Dependence of the density of ZrTaGe2 (Pmm2) on pressure

The question addressed is at which pressure the density of ZrTaGe2 (Pmm2) comes to 10.430 g/cm³, within 0.030 g/cm³. It is answered with MS2 calculations in GPAW. Runs are possible only at the following settings: 0, 2.5, 5 and 10 GPa.

The first run, at 0 GPa, gives 9.800 g/cm³. Because pressure raises the density, and the value so far is too low, the search was moved to 2.5 GPa. A value of 9.963 g/cm³ was found. The last two runs, joined by a straight line, point to about 9.7 GPa. The nearest setting that can be used is 10 GPa, where 10.410 g/cm³ is found. This is within the tolerance, and the search ends after three runs.